## Tuning the density of In2Ni3Cu (P-6m2) by biaxial strain in the (0001) plane

For In2Ni3Cu (P-6m2), the biaxial strain in the (0001) plane is varied until the density is 8.440 g/cm³ within 0.010 g/cm³. All runs use PBEsol in SIESTA 5.4.2. Runs are possible only at the following settings: -1, -0.5, 0, +0.5 and +1 %.

The search starts at 0 %, with a result of 8.378 g/cm³.

So far the result is too low, and because stretching a crystal usually lowers its density, the search moves to -0.5 %: 8.434 g/cm³.

That is close enough to the target, so the search stops here.